Adjusting the biaxial strain in the (0001) plane to obtain a given Poisson's ratio in BaHgO2 (R-3m)

The aim here is to find the biaxial strain in the (0001) plane that gives BaHgO2 (R-3m) a Poisson's ratio of 0.4034 within 0.0008. All calculations were done with PBEsol in Quantum ESPRESSO 7.5. Only -1.5, -1, -0.5 and 0 % can be used as settings.

Starting at 0 %, I obtain 0.3930. The value from the first run, taken at an end of the range, was too low. The settings left to try all lie on the same side of it. Of these, -0.5 % is next, with a result of 0.3972.

The last step went in the right direction but not far enough, so I continued to -1 %. It gives 0.4019. Since the last step did not go far enough, I moved on to -1.5 % and obtained 0.4061. No available setting meets the tolerance. The target of 0.4034 lies between the results for -1.5 % and -1 %, which are neighbouring settings, but neither is close enough. The closer of the two is -1 %, with 0.4019. A straight line between the two results reaches the target at about -1.18 %.